This search fixes the biaxial strain in the (001) plane for which NiSi (P2_13) reaches a density of 6.29 g/cm³, give or take 0.01 g/cm³. Calculations: PBE, VASP. The setup allows runs at -1, 0, +1 and +2 % and at no other settings.

We begin with 0 %, which yields 6.25 g/cm³.

We know that stretching a crystal usually lowers its density. With the value too low, the next setting is -1 %, and it returns 6.28 g/cm³.

The value is close enough to 6.29 g/cm³, so the search closes after two runs.